This search covers 11 crystals of space group C2/m. The target formation energy is -1.619 eV/atom, with a tolerance of 0.070 eV/atom. One candidate at a time is calculated with SevenNet-0, using SevenNet 0.13.0. We already have the mean nearest-neighbour distance of each candidate from earlier calculations. The values are as follows.

| candidate | mean nearest-neighbour distance (Å) |
|---|---|
| In2Co3Bi2 | 2.6336 |
| Ti4Pb2O9F2 | 2.0062 |
| Zr6CN5 | 2.3037 |
| Ti7C2N5 | 2.1216 |
| FePt3 | 2.6708 |
| HfTa2Nb4N7 | 2.1932 |
| Ba2SiN2Cl2 | 2.3987 |
| Co3NiCu2 | 2.4812 |
| NbRe2Mo | 2.7313 |
| ZrHfCo4Si4 | 2.3658 |
| Ti3SiSe8 | 2.4867 |

Among crystals of space group C2/m, a larger mean nearest-neighbour distance mostly goes with a higher formation energy. Earlier results show this. We use it to choose the next candidate.

The first crystal tried is Ti4Pb2O9F2. The result is -2.752 eV/atom. The value lies below the target. So the next candidate should have a larger mean nearest-neighbour distance. We take Zr6CN5, whose mean nearest-neighbour distance is 2.3037 Å. The result is -1.595 eV/atom. This crystal meets the target within the tolerance. No further candidates are needed.